Sought is the pressure at which Mg2Si (antifluorite) has an elastic constant C12 of 43.3 GPa (within 1.0 GPa). Calculations with PBEsol in Quantum ESPRESSO are used for this. No settings other than 0, 2, 4 and 6 GPa are accessible for the runs.

A starting run at 0 GPa yields 24.7 GPa. Too low a value was returned by the first run, made at an extreme setting. This left settings on a single side, of which 2 GPa was taken next. It gave 31.3 GPa. About 5.6 GPa is obtained as a linear estimate from the last two runs. 6 GPa is the nearest setting available, and 43.9 GPa is found there. The result lies close enough to the target, and no further runs are needed. In total, three runs were made.